Search over biaxial strain in the (0001) plane for a target mean nearest-neighbour distance of SnSe2 (CdI2 type)

For SnSe2 (CdI2 type), the biaxial strain in the (0001) plane is varied until the mean nearest-neighbour distance comes to 2.7134 Å, within 0.0020 Å. The calculations use PBE+D3(BJ) in GPAW 26.7.0. No settings other than -1.2, 0, +1.2 and +2.4 % can be run.

Run 1, at +1.2 %: 2.7396 Å. The search moves to -1.2 %, because the value is too high and stretching a crystal usually moves its atoms apart. At -1.2 % the result is 2.7142 Å. This is within the tolerance, and the search ends after two runs.